To find a shear modulus of 22.13 GPa within 1.00 GPa among 12 crystals of space group P4mm, we calculated the candidates one at a time with EAM in LAMMPS. The volume per atom of every candidate is already known from earlier calculations:

| candidate | volume per atom (Å³) |
|---|---|
| Fe2CoNi | 11.367 |
| FeCo2Ni | 11.188 |
| Fe3Ni3Pt2 | 11.645 |
| CoNiPdPt | 12.900 |
| Mg3Ag13 | 17.907 |
| Fe2Ni3Pt3 | 12.205 |
| Fe2Co2Ni3Pt | 11.402 |
| Au5Pt3 | 16.340 |
| Ni3Pd2Pt3 | 13.404 |
| Au5Pd3 | 16.133 |
| Ti7Al4Ag3 | 17.534 |
| Co3Pd3Pt2 | 13.337 |

Among crystals of space group P4mm, a larger volume per atom has mostly gone with a lower shear modulus in earlier results, and the search uses that as a guide. We start with Fe2Co2Ni3Pt, which gives 57.51 GPa. The result is above the target, so the next candidate should have a larger volume per atom. Ti7Al4Ag3, with 17.534 Å³, comes out at 24.82 GPa. Too high. We move to a larger volume per atom and try Mg3Ag13 (17.907 Å³), which gives 22.42 GPa. So this is the crystal we were looking for.